# Tuning the volume per atom of Ga5InAs3P3 (P3m1) by pressure

Looking for the pressure that gives Ga5InAs3P3 (P3m1) a volume per atom of 23.2 Å³ (within 0.1 Å³). Using PBE in VASP. We can compute at 0, 1.5, 3 and 4.5 GPa and at no other settings.

Initial setting 4.5 GPa. Got 21.8 Å³.

So far the value is too low. We know that pressure lowers the volume per atom. That points to 1.5 GPa, which gives 22.7 Å³.

From a straight line through the last two results: about -0.2 GPa. Nearest setting, 0 GPa, gives 23.2 Å³.

Close enough to 23.2 Å³. Search done after three runs.